# Screening crystals that contain scandium by elastic constant C12

There are 17 crystals that contain scandium to choose from. We want one whose elastic constant C12 is 40.3 GPa, within 6.0 GPa, and we calculate one candidate at a time with MACE-MPA-0 in MACE 0.3.16. Earlier calculations provide a useful starting point. The table lists the formation energy of every candidate.

| candidate | formation energy (eV/atom) |
|---|---|
| Sc2ZnSiO6 (P-6m2) | -2.79 |
| ScPd (CsCl type) | -0.90 |
| Sc2O3 (P-3m1) | -3.58 |
| Sc4BN5 (R-3m) | -1.25 |
| ScHfTaO6 (P4_2nm) | -3.47 |
| Sc4AlGaAs6 (P3m1) | -0.70 |
| Sc2AgAu (Heusler) | -0.56 |
| Ba4ScTa2SbO12 (P4/mmm) | -2.94 |
| ScTiIr6B (F-43m) | -0.72 |
| Sc2GaInSe6 (R3) | -1.01 |
| Sc2Ga4FeGe2 (I4/mmm) | -0.45 |
| HoScSb2 (R-3m) | -1.02 |
| Sc3AlN (Pm-3m) | -1.10 |
| ScAlIn2N4 (I-4) | -0.72 |
| Sc3In2N5 (R-3m) | -1.05 |
| Sc3In2N5 (I4/mmm) | -1.03 |
| LuScAl2O6 (R3) | -3.40 |

Earlier results for crystals that contain scandium show that those with a higher formation energy mostly have a lower elastic constant C12. We use this to guide the choice.

The first candidate is Sc4BN5, which gives 227.1 GPa.

The value is above the target. We therefore choose Sc2Ga4FeGe2, which has a higher formation energy of -0.45 eV/atom, and obtain 40.8 GPa.

This is within the tolerance of the target, so this crystal is the one we were looking for.